Which of these 15 crystals that contain cadmium reaches a formation energy of −2.265 eV/atom, within 0.080 eV/atom? Candidates are calculated singly with MACE-MPA-0 in MACE. Start from mean nearest-neighbour distance, known for each candidate from earlier calculations.

```json
[
  {"candidate": "CdTiO3", "structure": "R-3", "mean nearest-neighbour distance (Å)": 1.96},
  {"candidate": "Cd2HgTe2Se", "structure": "I-4m2", "mean nearest-neighbour distance (Å)": 2.80},
  {"candidate": "Cd2SiGeO6", "structure": "R-3", "mean nearest-neighbour distance (Å)": 1.93},
  {"candidate": "Sc3ZnGaCdO8", "structure": "R3m", "mean nearest-neighbour distance (Å)": 2.06},
  {"candidate": "Zn2Cd3SnO6", "structure": "P3m1", "mean nearest-neighbour distance (Å)": 2.12},
  {"candidate": "Mg2CdO3", "structure": "P-3m1", "mean nearest-neighbour distance (Å)": 2.18},
  {"candidate": "BaCd3Se4", "structure": "Pm-3m", "mean nearest-neighbour distance (Å)": 3.03},
  {"candidate": "Mg2CdSnO4", "structure": "P4mm", "mean nearest-neighbour distance (Å)": 2.08},
  {"candidate": "ZnCdSeS", "structure": "I2_12_12_1", "mean nearest-neighbour distance (Å)": 2.46},
  {"candidate": "BeCd5Se3S3", "structure": "P3m1", "mean nearest-neighbour distance (Å)": 2.50},
  {"candidate": "Cd6SeS5", "structure": "Cm", "mean nearest-neighbour distance (Å)": 2.58},
  {"candidate": "CaZn6CdS8", "structure": "P-42m", "mean nearest-neighbour distance (Å)": 2.41},
  {"candidate": "CdAl2O4", "structure": "Pnma", "mean nearest-neighbour distance (Å)": 1.85},
  {"candidate": "Mg12In2CdAg", "structure": "I4/mmm", "mean nearest-neighbour distance (Å)": 3.10},
  {"candidate": "Mg8ZnCdO10", "structure": "R-3m", "mean nearest-neighbour distance (Å)": 2.14}
]
```

Earlier results for crystals that contain cadmium show mean nearest-neighbour distance and formation energy mostly rising together: a larger mean nearest-neighbour distance, a higher formation energy. The next candidate is chosen accordingly.

The search begins with Sc3ZnGaCdO8, giving −2.703 eV/atom.

Too low, so the next pick has a larger mean nearest-neighbour distance: Mg8ZnCdO10, 2.14 Å, giving −2.509 eV/atom.

A linear estimate places the target at about 2.24 Å in mean nearest-neighbour distance. Of the remaining crystals, Mg2CdO3 (2.18 Å) is nearest. Result: −2.228 eV/atom.

Its value matches −2.265 eV/atom within the tolerance, so this is the crystal looked for.